Goal: find the strain along the line at right angles to a shortest lattice vector under uniaxial stress at which the band gap of In6TeSe4S (single layer) reaches 2.113 eV, within 0.010 eV. Calculations with HSE06@PBE in GPAW are used to answer this. For the structures, a prior r2SCAN relaxation was used. Available settings for the runs: 0, +0.8, +1.6 and +3.2 %, and no others.

Starting point 0 % yields 2.166 eV.

With the starting run at the edge of the range and its value too high, all remaining candidates lie on one side. Result for +0.8 %: 2.109 eV. Close enough to 2.113 eV. Done after two runs.